The question is at which pressure the volume per atom of GaIn3TeSe3 (P3m1) reaches 28.9 Å³, to within 0.1 Å³. We answer it by calculation with PBE+D3(BJ) in GPAW. The calculations are limited to a fixed set of settings, namely 0, 0.5, 1 and 2 GPa, and no values in between are available.

A first run at 0 GPa yields 29.4 Å³. The value so far is too high. Since pressure lowers the volume per atom, the next setting should lie on the side this indicates, and so we take 1 GPa, which gives 28.4 Å³. A linear estimate from the last two runs puts the target at roughly 0.50 GPa. The nearest setting is 0.5 GPa, which gives 28.8 Å³. That lies within the tolerance of the target, so the search ends here.